**Search among crystals of space group C2/m for a target maximum zone-centre phonon frequency without LO shift**

Goal: find among 14 crystals of space group C2/m a crystal whose maximum zone-centre phonon frequency without LO shift is 623.82 cm⁻¹, within 50.00 cm⁻¹. Each candidate was calculated separately with r2SCAN in the unnamed code. From earlier calculations we had the following values of mean nearest-neighbour distance for the candidates.

```
candidate	mean nearest-neighbour distance (Å)
GeSn3O8	1.9610
Ge3C	1.9364
Sc2Si2O7	1.7082
Sc5In2N7	2.2328
Ca2LaTaO6	2.1017
Mg2SiGeO6	1.8706
Mg2ZnC3N6	1.4650
Mg2CuHg3O6	1.9981
Ba2LaTaO6	2.1798
Sc3In2N5	2.2463
BaC2	1.8222
Sr4GeSnO8	2.0900
Y2ScCu3O6	1.9163
ScIn2Cu3O6	1.9103
```

Among crystals of space group C2/m, a larger mean nearest-neighbour distance had mostly gone with a lower maximum zone-centre phonon frequency without LO shift in earlier results, and we chose candidates accordingly.

For Ba2LaTaO6, the first candidate, the result was 783.68 cm⁻¹. Since the result was too high, we chose Sc3In2N5, with a larger mean nearest-neighbour distance (2.2463 Å). Its result was 593.91 cm⁻¹. So this was the crystal in question, found after two runs.